We are looking for a crystal with a formation energy of -0.7134 eV/atom, give or take 0.0200 eV/atom, among 12 crystals that contain phosphorus. Each candidate is calculated in turn with LDA, using CP2K 2026.2. The mean atomic mass of every candidate is already known and is listed below.

| candidate | structure | mean atomic mass (u) |
|---|---|---|
| AlGa3P4 | Cm | 45 |
| AlGa2InPN3 | Pm | 44 |
| Al2SbP | P4/mmm | 52 |
| Al6SbAs4P | C222 | 51 |
| Al3P2N | P3m1 | 26 |
| In3As2P | Imm2 | 88 |
| AlGaAsP | I2_12_12_1 | 51 |
| In4B2As3P3 | Cm | 67 |
| Ga2PN | P-6m2 | 46 |
| Al2GaInP4 | P-4m2 | 45 |
| AlInSbP | R3m | 74 |
| Ga4P3N | P-43m | 48 |

Previous results suggest that, for crystals that contain phosphorus, the formation energy is mostly higher where the mean atomic mass is higher. Candidates are picked with this in mind.

1. First up is AlInSbP, which gives -0.2405 eV/atom.
2. That is too high, so a crystal with a lower mean atomic mass is next: Ga4P3N, whose mean atomic mass is 48 u. It gives -0.3658 eV/atom.
3. As the result is above the target, the next candidate should have a lower mean atomic mass. Al3P2N, at 26 u, comes out at -0.7108 eV/atom.

This is the crystal we were looking for, so the search stops here.